**The share of Ge replaced by Zr that gives SiGe3O8 (P2/m) a chosen lattice parameter a**

Here, CHGNet 0.3.0 calculations in the chgnet package locate the share of Ge replaced by Zr that gives SiGe3O8 (P2/m) a lattice parameter a of 4.745 Å to within 0.020 Å. Only the settings 0, 33.3, 66.7 and 100 % are available for this search.

The search begins at 33.3 %, which yields 4.540 Å. Too low so far. Since one run cannot show the direction, the search tries 66.7 % next, which gives 4.667 Å. By a linear estimate from the last two runs, the target lies at about 87 %. At the nearest setting, 100 %, the result is 4.748 Å. This result is close enough to 4.745 Å, and the search ends after three runs.